To find the share of Cd replaced by Hg at which Cd3TeSeS (Imm2) attains a lattice parameter c of 18.8556 Å, within 0.0090 Å, we performed a series of PET-OMat-S calculations with UPET 0.3.1. Since runs are possible only at 0, 33.3, 66.7, 83.3 and 100 %, the answer is restricted to these values.

An initial calculation at 83.3 % yields 18.8785 Å. The value is above the target, but a single point cannot reveal which way to move, so a further calculation at 100 % was performed. It gives 18.8990 Å. Drawing a straight line through the last two points suggests that the target is reached at roughly 65 %. At the nearest available setting, 66.7 %, the calculation yields 18.8360 Å. The target of 18.8556 Å falls between the results obtained at 66.7 % and 83.3 %, which are neighbours among the available settings. Neither result is within the tolerance, however, and the search therefore found no setting. The closest is 66.7 %, which gave 18.8360 Å, while linear interpolation puts the crossing at about 74 %.